The target was a volume per atom of 15.73 Å³, within 0.30 Å³. The candidates were 10 crystals of the WC type. I calculated one at a time, with MACE-MPA-0 in MACE 0.3.16. These are the known mean atomic masses of the candidates:

| candidate | mean atomic mass (u) |
|---|---|
| TaCo | 119.94 |
| HfTe | 153.05 |
| HfGa | 124.11 |
| CuAu | 130.26 |
| NbCu | 78.23 |
| InPd | 110.62 |
| GeC | 42.32 |
| IrMo | 144.09 |
| WP | 107.41 |
| BeAl | 18.00 |

Earlier results for crystals of the WC type show that those with a higher mean atomic mass mostly have a larger volume per atom. I used that to pick the next candidate.

The first candidate was BeAl. Its volume per atom came out at 12.33 Å³. Too low. Next was NbCu, with a higher mean atomic mass of 78.23 u. The result was 15.83 Å³. That matches 15.73 Å³ within the tolerance. This is the one. It took two runs.